Tuning the minimum direct gap of ZrS2 (single layer) through the biaxial strain in its plane

The question was what biaxial strain in its plane brings the minimum direct gap of ZrS2 (single layer) to 0.97 eV, give or take 0.01 eV. I searched for the answer with WC in PySCF 2.15.1. The crystal structures I started from were relaxed with PBEsol. Any run I do has to be at one of -1.5, 0, +1.5 and +3 %, as no other settings are possible.

I started at 0 % and got 1.07 eV.

Since the value was too high and one run says nothing about the direction, I checked +3 % too and found 0.97 eV. That falls within the tolerance, so I did not need further runs. It took two runs in all.